Searching crystals that contain scandium for a wanted minimum direct gap

Here the candidates are 9 crystals that contain scandium, and the target is a minimum direct gap of 5.124 eV within 0.200 eV. We compute it with HSE06 in the unnamed plane-wave code for one crystal at a time.

The formation energy of every candidate is already known from previous calculations. The values are collected here:

```
candidate,structure,formation energy (eV/atom)
ScZrTaO6,P4_2nm,-3.402
Sc2Ge2O7,C2/m,-2.673
Sc2O3,C2/m,-3.678
ScIn3N4,P-43m,-0.372
ScGa2InS6,Imm2,-0.971
ScSiO,R-3m,-2.180
Sc2S3,C2/m,-2.118
ScCuSe2,I-42d,-1.188
ScGaO3,Pmn2_1,-2.592
```

Earlier results for crystals that contain scandium show that those with a higher formation energy mostly have a smaller minimum direct gap. We use this to decide which candidate to try next.

The first calculation, for Sc2O3, gives 5.763 eV. That is too high, so the next candidate has a higher formation energy: ScZrTaO6, with -3.402 eV/atom. It gives 5.118 eV. That makes it the crystal we set out to find.